The aim of this search is to identify, among 9 crystals that contain germanium, one whose minimum direct gap equals 0.81 eV to within 0.10 eV. Each candidate was calculated individually with GPAW 26.7.0 at the PBEsol level. Earlier calculations provide the volume per atom for every candidate. These values are collected in the following table.

| candidate | structure | volume per atom (Å³) |
|---|---|---|
| Si5GeN8 | Cc | 10.909 |
| K3AuGe4 | Pmmn | 29.697 |
| RbGeI3 | cubic perovskite | 40.066 |
| In2Ag2GeS6 | Cc | 22.589 |
| Si5GeC6 | P3m1 | 10.670 |
| Si3Ge | Imm2 | 20.741 |
| Sr3GeS | P3m1 | 33.936 |
| SrCaGe | Pnma | 29.816 |
| Si4GeSn | I-4m2 | 22.638 |

The choice of the next candidate draws on earlier results for crystals that contain germanium, in which a larger volume per atom was mostly accompanied by a smaller minimum direct gap.

Starting with Sr3GeS, the calculated minimum direct gap is 0.63 eV.

This is too low, so a crystal with a smaller volume per atom was chosen next: SrCaGe, with a volume per atom of 29.816 Å³. It gives 0.42 eV.

Contrary to the expected trend, SrCaGe moves the result away from the target, so the volume per atom cannot be the sole guide. Being below the target, this result points to a smaller volume per atom. K3AuGe4, with 29.697 Å³, was therefore calculated next and gives 0.81 eV.

The search thus ends with this crystal, whose value agrees with the target of 0.81 eV within the tolerance.